Selection from crystals that contain potassium by band gap

The band gap is to be calculated, candidate by candidate, for 10 crystals that contain potassium until one matches 8.242 eV within 0.300 eV. All runs use B3LYP in VASP. The structures used here were obtained from an earlier relaxation with r2SCAN.

Each candidate's mean atomic mass, known in advance, is given in the table.

```
candidate	structure	mean atomic mass (u)
KAlF4	I-4m2	23.68
CsKF2	P4/mmm	52.50
Rb2KAsF6	Fm-3m	39.89
KGaF4	I-4m2	30.80
KTcS4	I4_1/a	44.06
CsK3F4	Pm-3m	40.77
KScF4	I-4m2	26.67
KAg3Se2	C2/m	86.77
K3Ta3B2O12	P-62m	43.69
KInF4	I-4m2	38.32
```

The choice of the next candidate follows a trend seen in earlier results for crystals that contain potassium: a higher mean atomic mass mostly accompanies a smaller band gap.

We start with K3Ta3B2O12, which gives 4.502 eV. This is too low, so a crystal with a lower mean atomic mass follows: KScF4, with 26.67 u. It gives 8.284 eV. With the target of 8.242 eV met, this crystal is the one sought, found after two runs.